The question: which of 12 single layers has an electron affinity of 5.047 eV, within 0.200 eV? We calculate the electron affinity with revPBE in SIESTA, one candidate at a time. From earlier calculations we already know the band gap of each candidate:

| candidate | band gap (eV) |
|---|---|
| AlN | 3.14 |
| PbO | 2.43 |
| WMoO4 | 1.10 |
| CoCl2 | 0.37 |
| GeP | 1.65 |
| ZrNCl | 1.83 |
| WO2 | 1.38 |
| AlBN2 | 3.93 |
| ZnO | 1.17 |
| Ge2AsP | 1.59 |
| MoSe2 | 1.36 |
| BN | 4.54 |

We can use a trend from earlier results. For single layers, the electron affinity is mostly smaller where the band gap is larger. Our first calculation, for PbO, gives 1.484 eV. Too low, so we move to a smaller band gap and try CoCl2 (0.37 eV), which gives 5.901 eV. Drawing a straight line through the two latest results, we expect the target near a band gap of 0.77 eV. We take WMoO4 (1.10 eV) and get 5.322 eV. A straight line through the last two results puts the target at a band gap of about 1.45 eV. Of those left, WO2 comes nearest (1.38 eV), and it gives 4.992 eV. This crystal meets the target, and we stop after four runs.